At which strain along [0001] under uniaxial stress does the band gap of TeO3 (R-3c) reach 1.227 eV, within 0.010 eV? This is determined by calculations with PBEsol in VASP. No settings other than 0, +1, +2 and +3 % were considered in the calculations.

At +1 %, the first run yields 1.256 eV. The value is too high. Since one run does not show which way to go, a second run is made at +2 %. It gives 1.190 eV. Although 1.227 eV is bracketed by the results for +1 % and +2 %, which are neighbouring settings, neither result is close enough to it. No finer setting is available. The best result is 1.256 eV, for +1 %, and linear interpolation puts the target at about +1.4 %.